Among 10 crystals that contain oxygen, the crystal with a net spin moment per atom of 0.314 μB, within 0.010 μB, was searched for by calculating candidates individually with WC in FLEUR MaX-R8.1. The geometries were taken from earlier relaxations performed with r2SCAN. Earlier calculations provide the density of states near the Fermi level of each candidate. These are collected in the following table.

```
candidate           DOS within 0.2 eV of the Fermi level (states/eV per atom)
SrCaRu2O6 (I-42m)                                                         0.5
NiBiO3 (Imma)                                                             0.4
ZrRuPb2O6 (P4/mmm)                                                        0.4
Fe2O3 (R-3c)                                                              1.3
Sr2ZrRuO6 (P4/mmm)                                                        0.3
CaRu2PbO6 (I-42m)                                                         0.6
VO2 (P4_2/mnm)                                                            0.5
Ba2TiRuO6 (P4/mmm)                                                        0.4
La2TiCoO6 (Fm-3m)                                                         0.2
Ba2CoMoO6 (Fm-3m)                                                         0.5
```

Among crystals that contain oxygen, earlier results show that a higher density of states near the Fermi level generally goes with a larger net spin moment per atom. This trend guided the choice of candidates.

The initial candidate was Ba2CoMoO6, whose net spin moment per atom came out at 0.300 μB. With the result below the target, the search moved to CaRu2PbO6, whose density of states near the Fermi level is higher at 0.6 states/eV per atom, and obtained 0.307 μB. This crystal thus satisfies the target of 0.314 μB and concludes the search.